A wanted density of states near the Fermi level among crystals of space group P3m1 that contain selenium

Among 10 crystals of space group P3m1 that contain selenium, which one comes to a density of states near the Fermi level of 0.73 states/eV per atom, within 0.02 states/eV per atom? To find out, PBE calculations are run in VASP, one crystal at a time.

Here are the volumes per atom of all candidates, taken from earlier calculations.

| candidate | volume per atom (Å³) |
|---|---|
| CoPd3Te2Se2 | 19.40 |
| PdTeSe | 22.67 |
| MnCoTeSe | 18.70 |
| Mn2Zn2Te3Se | 23.15 |
| Cu4Te2SeS | 22.10 |
| Mn2Hg2Te3Se | 28.97 |
| PtTeSe | 23.54 |
| Mn2Cd2Te3Se | 25.57 |
| MnZnTeSe | 22.00 |
| FeCuSe2 | 21.55 |

Among crystals of space group P3m1 that contain selenium, a larger volume per atom has mostly gone with a lower density of states near the Fermi level in earlier results. The search uses this to pick candidates.

The search begins with Mn2Cd2Te3Se, whose density of states near the Fermi level is 0.31 states/eV per atom.

Since the value lies below the target, we take MnZnTeSe, whose volume per atom is smaller at 22.00 Å³. Its result is 0.36 states/eV per atom.

That is below the target, so the next candidate has a smaller volume per atom: MnCoTeSe, at 18.70 Å³. It gives 0.90 states/eV per atom.

A linear estimate through the last two points gives a volume per atom of about 19.74 Å³. The remaining crystal closest to that is CoPd3Te2Se2, at 19.40 Å³. It comes out at 0.73 states/eV per atom.

This crystal is the one that was looked for, so the search stops here.